Controlling the density of PbS (rock salt) by biaxial strain in the (001) plane

At what biaxial strain in the (001) plane does the density of PbS (rock salt) reach 7.65 g/cm³ within 0.02 g/cm³? Runs with optB86b-vdW in VASP 6.6.1 settle this. Calculations are available only at -1.5, -0.75, 0, +0.75 and +1.5 %, so the answer must be chosen from these settings.

In the first run, at +1.5 %, the value obtained is 7.33 g/cm³. Because stretching a crystal usually lowers its density, a value that is too low calls for a move to +0.75 %. That setting gives 7.43 g/cm³. From a linear estimate based on the last two runs, the target should lie near -0.90 %. The run at -0.75 %, the nearest available setting, gives 7.64 g/cm³. The result is within the tolerance, which ends the search after three runs.

The table below lists all runs described above, in the order in which they were performed.

```
strain (%)  density (g/cm³)
1.5                    7.33
0.75                   7.43
-0.75                  7.64
```